Finding the biaxial strain in the (0001) plane at which the mean nearest-neighbour distance of WSe2 (P6_3/mmc) is 2.5524 Å, within 0.0020 Å, took several PBE+D3(BJ) calculations in GPAW, which I describe below. The settings open to us are 0, +1.5, +3 and +4.5 %, and no other values can be run.

The first run, at +4.5 %, gave 2.5641 Å. The value so far was too high, and since stretching a crystal usually moves its atoms apart, the next setting had to lie on the side that corrects this. I chose +1.5 %, which gave 2.5430 Å.

Drawing a straight line through the last two results puts the target at roughly +2.8 %. The closest setting I could use was +3 %, and there the result was 2.5531 Å. Since this lies within the tolerance, the search was complete after three runs.